## Searching crystals that contain zinc for a given longitudinal speed of sound

Among 11 crystals that contain zinc, we look for one with a longitudinal speed of sound of 5.754 km/s ± 0.100 km/s. Candidates are calculated one by one with r2SCAN in the unnamed plane-wave code.

Earlier calculations give the mean nearest-neighbour distance of each candidate:

\begin{tabular}{lrr}
\hline
candidate & structure & mean nearest-neighbour distance (Å) \\
\hline
Li4Zn4As3P & P-43m & 2.51 \\
Y3ZnN & Pm-3m & 2.58 \\
ZnCu2GeTe4 & I-42m & 2.58 \\
ZnBeTeSe & P3m1 & 2.35 \\
ZnAl2Se4 & I-4 & 2.41 \\
ZnCdO2 & P4/mmm & 2.26 \\
Zn2SiGeAs4 & I-4 & 2.40 \\
ZnCdSb4 & F222 & 2.78 \\
ZnSiAs2 & I-42d & 2.39 \\
Ac2ZnPb & Heusler & 3.51 \\
Zn2SnO4 & spinel & 2.01 \\
\hline
\end{tabular}

In earlier results for crystals that contain zinc, mean nearest-neighbour distances and longitudinal speeds of sound mostly move in opposite directions. A larger mean nearest-neighbour distance thus suggests a lower longitudinal speed of sound. The search starts with Zn2SnO4, which gives 6.170 km/s. Too high, so next a crystal with a larger mean nearest-neighbour distance: ZnCdO2, at 2.26 Å. It gives 5.712 km/s. ZnCdO2 meets the target of 5.754 km/s with 5.712 km/s, after two runs.